**Finding the strain along [100] under uniaxial stress that gives Zn4TeSe2S (Pmm2) a target transverse strain**

At what strain along [100] under uniaxial stress does Zn4TeSe2S (Pmm2) reach a transverse strain of -0.551 %, to within 0.060 %? To find out, we run PBEsol calculations in VASP 6.6.1 at several settings. Calculations are possible at -2, -1, +1 and +2 %, and at no other settings.

Running at -2 % first, we obtain 0.605 %. We know that a crystal that is stretched in one direction usually shrinks across it. With the current value too high, the workflow steps to +1 % and obtains -0.294 %. Going by a straight line through the two latest results, the target should be at roughly +1.9 %. So we take +2 %, the nearest available, and obtain -0.589 %. That is close enough to -0.551 %, and the search ends after three runs.